The mean nearest-neighbour distance of ZrHfS4 (P-3m1) should come to 2.534 Å, within 0.002 Å. The question is which biaxial strain in the (0001) plane achieves this, and PET-MAD-S 1.6+D3(BJ) calculations in UPET settle it. Runs were possible at a fixed set of values, namely -2.4, -1.2, 0, +1.2 and +2.4 %.

A first run at 0 % returns 2.553 Å. The value stands too high at this point. Because stretching a crystal usually moves its atoms apart, the right move is clear. The search goes to −2.4 %. There it finds 2.535 Å. It lies within the tolerance of the target. No further run is needed.